We want the biaxial strain in the (0001) plane at which ZrTi2 (P6/mmm) has a volume per atom of 19.47 Å³, give or take 0.02 Å³. To find it we run r2SCAN calculations with VASP. Now, runs can be done at 0, +0.5, +1 and +1.5 %, but not at any other setting.

Our opening run at 0 % yields 19.34 Å³. The value so far is too low, and since stretching a crystal usually gives it more volume, the next setting to try is +1 %, which gives 19.62 Å³. A straight line through the last two runs reaches the target at about +0.46 %. The nearest setting we can use is +0.5 %, and it gives 19.48 Å³. That is within the tolerance of the target, so the search stops here.